## Crystals that contain bromine screened for a prescribed band gap

From a set of 11 crystals that contain bromine, a crystal with a band gap of 4.86 eV, allowing a deviation of 0.20 eV, is to be found. Each candidate is calculated individually in SIESTA at the WC level. The geometries are those obtained from an earlier relaxation with PBEsol.

The candidates are listed below together with their mean atomic mass, which is known beforehand.

\begin{tabular}{lr}
\hline
candidate & mean atomic mass (u) \\
\hline
TiBr2 (fluorite) & 69.22 \\
Na3LiAgBr2Cl3 (Imm2) & 44.99 \\
BaPBr (Cc) & 82.74 \\
CsSrBr3 (Pnma) & 92.05 \\
K5Br2Cl3 (R-3m) & 46.16 \\
Cs2GeSnBr6 (P4/mmm) & 93.66 \\
Mg3Br4F2 (I4/mmm) & 47.84 \\
Ba2AsPBr2 (P1) & 90.06 \\
CsZrBr3 (P6\_3/mmc) & 92.77 \\
CdSbS2Br (C2/m) & 75.64 \\
BaAsBr (Cc) & 97.39 \\
\hline
\end{tabular}

Candidates are selected using a trend found in earlier results for crystals that contain bromine: those with a higher mean atomic mass mostly have a smaller band gap.

For BaAsBr, the first candidate, the calculated band gap is 0.00 eV. This result is below the target, so a crystal with a lower mean atomic mass is taken next: K5Br2Cl3, whose mean atomic mass is 46.16 u. It gives 4.75 eV. This crystal is therefore accepted as the one looked for, and the search is concluded.